### Search among crystals that contain oxygen for a given density

This section looks among 11 crystals that contain oxygen for one whose density lies within 0.2 g/cm³ of 8.1 g/cm³. Each candidate was calculated in turn with SevenNet-l3i5 in SevenNet. For all candidates the mean atomic mass is known beforehand, as shown here.

| candidate | mean atomic mass (u) |
|---|---|
| NaTaO3 (Amm2) | 50 |
| HfTa3Se5O3 (Pmm2) | 97 |
| ZrO2 (Pca2_1) | 41 |
| TiIrO3 (R3c) | 58 |
| WSnO5 (Cm) | 55 |
| LaLuO3 (P3m1) | 72 |
| Zn2SnO4 (Pbam) | 45 |
| Zr3TiO8 (C222) | 37 |
| Ca2ScNbO6 (I4/m) | 31 |
| HfSnO4 (P-4m2) | 60 |
| TaFeSn2O6 (Fm-3m) | 57 |

For crystals that contain oxygen, earlier results indicate that the density is mostly higher where the mean atomic mass is higher. I chose the candidates accordingly.

A first calculation for ZrO2 gave 5.8 g/cm³. The value was too low. LaLuO3 has a higher mean atomic mass (72 u) and gave 8.2 g/cm³. Its value matches the target of 8.1 g/cm³ within the tolerance, so this is the crystal I was looking for.